We calculate the band gap of 8 crystals that contain germanium one by one with HSEsol in the unnamed plane-wave code until one reaches 0.321 eV within 0.050 eV. We relax the crystal structures with r2SCAN+rVV10 before these calculations. Each candidate comes with a known mean atomic mass, listed below.

```
candidate,structure,mean atomic mass (u)
HfTi2GeS8,Pmm2,50
Ge2TeSe2S,P3m1,77
HfTi2GeO8,Pmm2,40
MgGe5O6,Pmm2,40
MgGeSn4O6,Pmm2,56
MgGe3Sn2O6,Pmm2,48
MgGe4SnO6,Pmm2,44
GeSb2S4,I-4m2,63
```

The choice follows a trend from earlier results for crystals that contain germanium: where the mean atomic mass is higher, the band gap is mostly smaller. Our first calculation, for MgGe4SnO6, yields a band gap of 0.961 eV. The last value lies above the target, so the next candidate needs a higher mean atomic mass. We choose HfTi2GeS8 (50 u), which gives 0.869 eV. To bring the value down, we take MgGeSn4O6, a crystal with a higher mean atomic mass of 56 u. The result is 0.593 eV. The linear estimate through the last two points is a mean atomic mass of 62 u. The nearest candidate still open is GeSb2S4 (I-4m2), with 63 u. The result is 0.000 eV. The search ends without a match. The results so far and the rule that guides the search place the wanted crystal at a mean atomic mass between 56 u and 63 u, but none of the untried candidates falls in that range. The closest result is that of MgGeSn4O6, at 0.593 eV.